The search covers 15 crystals of three elements and seeks a volume per atom of 12.8 Å³, within 0.7 Å³. Each step is one r2SCAN+D3(BJ) calculation in the unnamed code.

The table lists the known mean atomic mass of each candidate.

\begin{tabular}{lrr}
\hline
candidate & structure & mean atomic mass (u) \\
\hline
ZrPt3S8 & P-3m1 & 77.75 \\
Ga2In3As5 & R3m & 85.85 \\
Sr2Cu3O5 & Cmmm & 44.59 \\
Ti3TeS5 & Cm & 47.94 \\
CdCN2 & R-3m & 38.11 \\
Zr3SeS5 & R3 & 56.99 \\
In3As2P & Pmm2 & 87.55 \\
NbTeSe & P-3m1 & 99.83 \\
Bi2TeSe2 & R-3m & 140.70 \\
MgPSe3 & R-3 & 58.44 \\
In2GeTe & I-42d & 107.47 \\
Te3C4N5 & P-1 & 41.74 \\
Sn2SeS3 & P-3m1 & 68.76 \\
Zr2Te3Se & P-3m1 & 107.37 \\
ZrPtSe4 & P2/m & 100.36 \\
\hline
\end{tabular}

The choice uses a trend from earlier results for crystals of three elements: where the mean atomic mass is higher, the volume per atom is mostly larger.

The first candidate is In2GeTe. Its volume per atom comes out as 32.3 Å³. The result is above the target. A lower mean atomic mass is needed, so CdCN2 (38.11 u) comes next and gives 13.1 Å³. With this result the target 12.8 Å³ is met, and this crystal is the answer.